Using LDA in GPAW 26.7.0, we look for the biaxial strain in the (111) plane that brings the in-plane stress of Zn4WO7 (F-43m) to -4.754 GPa, with a tolerance of 0.500 GPa. The available settings are limited to -2, -1, +1 and +2 %.

Starting at -1 %, the result is -2.404 GPa.

Our current value is too high, and more stretching needs more tensile stress. The search therefore moves to -2 %, which gives -4.694 GPa.

That is within the tolerance, so the search ends here.